The goal is a band gap of 5.10 eV, within 0.20 eV. The candidates are 8 crystals of space group C2/m that contain oxygen. We calculate them one after the other with HSE06, using VASP 6.6.1. Structure relaxation was a separate step. It used another method, PBEsol.

Each candidate has a known mean atomic mass. You find it in the following table.

| candidate | mean atomic mass (u) |
|---|---|
| LiNbO3 | 29.6 |
| ScInO3 | 41.6 |
| Cr2CuO3 | 35.9 |
| Y2Si2O7 | 31.5 |
| Si3GeO8 | 23.7 |
| Fe2Sb2O7 | 42.5 |
| Ba2LaVO6 | 56.1 |
| Y2InCu3O6 | 48.3 |

Among crystals of space group C2/m that contain oxygen, the band gap is mostly smaller where the mean atomic mass is higher. This is known from earlier results. We choose candidates with it in mind. Candidate 1 is Si3GeO8. We get a band gap of 5.81 eV. The result is too high. Next comes a crystal with a higher mean atomic mass. We take LiNbO3 (29.6 u) and get 5.17 eV. The search ends here, after two runs. This is the crystal we looked for.